Among 12 crystals of four elements, which one reaches a band gap of 1.418 eV, within 0.100 eV? Calculations with PW91 in GPAW 26.7.0 go through them one at a time. For every candidate, earlier calculations provide the formation energy, listed below.

| candidate | formation energy (eV/atom) |
|---|---|
| ScAlGaN3 (P3m1) | −1.02 |
| AlIn3As3P (Amm2) | −0.32 |
| TiTa2NbSi8 (Pmm2) | −0.34 |
| Ba2LiAgF6 (Fm-3m) | −2.96 |
| Al2Ga4As5P (Cm) | −0.42 |
| Y2AlGaO6 (R-3) | −3.01 |
| Co3IrSi3Ge (R3) | −0.43 |
| Al2InSb2As (I-4m2) | −0.24 |
| SiGePbC (R3m) | 0.57 |
| Li2AsPSe4 (P1) | −0.56 |
| AuPdSnSb (P3m1) | −0.31 |
| SnGeSiC (R3m) | 0.37 |

In earlier results for crystals of four elements, a smaller band gap mostly came with a higher formation energy, so the formation energy serves as a guide.

First up is TiTa2NbSi8, which gives 0.000 eV.

The result is below the target. Moving to a lower formation energy, we try ScAlGaN3 (−1.02 eV/atom), which gives 1.403 eV.

This is the crystal we were looking for, found after two runs.